# Finding the pressure at which ZrTi9Ge6 (Amm2) has the lattice parameter b we want

The goal is a lattice parameter b of 13.178 Å for ZrTi9Ge6 (Amm2), within 0.010 Å. We look for the pressure that gives it. The runs use PBEsol in GPAW 26.7.0. The catch is that runs exist for 0, 3, 6 and 9 GPa and for nothing in between.

First try: 0 GPa. That gives 13.257 Å. Right now we are too high. From physics, pressure usually shortens the lattice parameters. So the next run should use 6 GPa. That run gives 13.108 Å. Draw a straight line through the last two runs. It hits the target at about 3.2 GPa. The nearest setting we can use is 3 GPa, and it gives 13.179 Å. This is close enough to 13.178 Å. We are done, after three runs.